Of 10 crystals that contain oxygen, we looked for one with an electronic permittivity of 3.160 to within 0.200, calculating the electronic permittivity with PBE in Quantum ESPRESSO 7.5 for one candidate at a time. The structures had been relaxed beforehand with LDA.

Earlier calculations had given the minimum direct gap for every candidate, as listed below.

```
candidate        minimum direct gap (eV)
PbTiO3 (P4mm)                       1.93
CaTiO3 (P4mm)                       2.86
SrTiO3 (P4mm)                       2.28
CaZnO2 (P3m1)                       1.80
SiO2 (P3_221)                       6.30
TiO2 (Fd-3m)                        3.44
TiO2 (P4_2/mnm)                     1.93
BaTiO3 (P4mm)                       2.14
SnO2 (P3_221)                       1.61
Na3ClO (Pm-3m)                      2.34
```

The choice was guided by earlier results for crystals that contain oxygen: a larger minimum direct gap mostly went with a lower electronic permittivity. The first candidate was BaTiO3, with an electronic permittivity of 6.350. This was too high, so the next candidate had a larger minimum direct gap: CaTiO3, at 2.86 eV. It gave 5.531. The value exceeded the target, so we moved to a larger minimum direct gap and took TiO2 (Fd-3m) (3.44 eV), which gave 3.172. This was the crystal being looked for, and the search ended there.